# AlIn3B2N6 (Cm): setting the lattice parameter c by pressure

The question is which pressure brings the lattice parameter c of AlIn3B2N6 (Cm) to 7.230 Å, within 0.005 Å. Calculations with PBEsol in VASP 6.6.1 answer it. The set of possible settings is limited to 0, 2.5, 5 and 10 GPa.

First setting: 0 GPa. Result: 7.256 Å. The value so far is too high. It is known that pressure usually shortens the lattice parameters. This points to 2.5 GPa. The run there gave 7.231 Å. The result lies within the tolerance. No further runs are needed.